Finding the volume per atom that gives GaN (rock salt) a chosen pressure

This section looks for the volume per atom at which the pressure of GaN (rock salt) comes to 23.4 GPa (to within 2.0 GPa). The calculations use PBEsol in the unnamed plane-wave code. A run may be requested at 8.642, 9.151, 9.346, 9.374, 9.394, 9.735, 10.499 and 10.626 Å³, but not at any other setting.

The first run, at 9.346 Å³, gives 1.1 GPa. As things stand the result is too low. We know that a smaller volume means a higher pressure, and this points towards 8.642 Å³. That setting gives 23.3 GPa. At 8.642 Å³, with 23.3 GPa, the target of 23.4 GPa is met. This took two runs.